Biaxial strain in the (001) plane as a handle on the density of B2PN (P-4m2)

The question is at which biaxial strain in the (001) plane the density of B2PN (P-4m2) reaches 3.189 g/cm³, within 0.006 g/cm³. I answered it with GFN1-xTB calculations in tblite. Keep in mind that runs are only possible at -2.4, -1.6, -0.8 and 0 %, so the answer has to be one of those settings.

I started at 0 % and got 3.118 g/cm³. As the value is too low and stretching a crystal usually lowers its density, the search shifts to -1.6 %. That run gave 3.190 g/cm³. This one is inside the tolerance, which ends the search.